Finding the pressure that gives Sr2TiPbO6 (P4/mmm) a chosen lattice parameter a

We seek the pressure at which Sr2TiPbO6 (P4/mmm) has a lattice parameter a of 4.063 Å, to within 0.003 Å, and we use SevenNet-l3i5 in SevenNet 0.13.0 to find it. The setting must come from the list 0, 1.5, 3 and 6 GPa, as these are the only values at which a run is possible.

We begin at 0 GPa and obtain 4.120 Å. The value so far is too high. Since pressure usually shortens the lattice parameters, the next run moves to 3 GPa, which gives 4.089 Å. A linear estimate from the last two runs places the target near 5.5 GPa. We run at 6 GPa, the closest available setting, and obtain 4.061 Å. This lies within the tolerance, and the search ends after three runs.